# Ionisation energy of GaS (P6_3/mmc) as a function of number of layers

The task is to locate the number of layers for which the ionisation energy of GaS (P6_3/mmc) equals 5.99 eV, with a tolerance of 0.03 eV. All runs use LDA in GPAW. Before these calculations, all structures had been relaxed using PBE+D3(BJ). Runs can be carried out at 1, 2, 3 and 4 layers, and at no other settings.

The search begins at 1 layer, where the result is 6.48 eV.

Because the opening run at the extreme end of the range already produced a value above the target, the search could move in one direction only. At 2 layers the result was 6.15 eV.

The last step moved in the right direction but not far enough. A run further on, at 4 layers, gives 5.90 eV.

As the target lies between the results for 2 layers and 4 layers, the next setting chosen is 3 layers, with a result of 5.99 eV.

At 3 layers, the result of 5.99 eV lies within the tolerance, so the search is complete after four runs.

All calculations made in the course of the search appear in the following table, in chronological order.

\begin{tabular}{lr}
\hline
layers & ionisation energy (eV) \\
\hline
1 & 6.48 \\
2 & 6.15 \\
4 & 5.90 \\
3 & 5.99 \\
\hline
\end{tabular}